Using MACE with MACE-MPA-0, we calculate the bulk modulus of 14 crystals that contain silicon one by one until one comes to 45.3 GPa, within 5.0 GPa. Earlier calculations already provide the volume per atom for every candidate, listed here.

```
candidate	volume per atom (Å³)
Ti3Co3Si2Sn (P-62m)	14.195
Ti2NiWSi4 (Pm)	13.846
Ti4Ni4Si3Ge (Pm)	13.478
Si5Ge (C2/m)	20.998
MgSiAs2 (R-3m)	18.785
TiNi2MoSi4 (P2/m)	13.216
ZnSiBi2O6 (R3)	11.987
Ti5Pd3Si8 (Pm)	14.733
ScAgSi (P-62m)	17.954
Ba2CrSi2O8 (P4bm)	15.045
Hf2SiSnO8 (P-1)	10.456
Pt3IrSi2Ge2 (Pm)	15.780
Ca6SiBiN2 (Fm-3m)	23.726
Zr2HfTiSi4O16 (C2)	9.887
```

Earlier results for crystals that contain silicon show that those with a larger volume per atom mostly have a lower bulk modulus. This guides the choice of candidates. The first result, for Hf2SiSnO8, is 230.2 GPa. This is too high, so the next candidate has a larger volume per atom: Ca6SiBiN2, with 23.726 Å³. It gives 46.5 GPa. With this, the crystal that was looked for is found.